The question here is at which strain along [001] under uniaxial stress the volume per atom of Co3S4 (Fd-3m) reaches 14.03 Å³, within 0.01 Å³. Calculations with PET-MAD-S 1.6 in UPET 0.3.1 are used to answer it. Calculations are available only at the following settings: -0.8, 0, +0.8 and +1.6 %.

The first run, at 0 %, gives 14.09 Å³. The value so far is too high. Since stretching a crystal usually gives it more volume, the next setting to try is -0.8 %, which gives 14.04 Å³. This is close enough to 14.03 Å³ to end the search, which took two runs in total.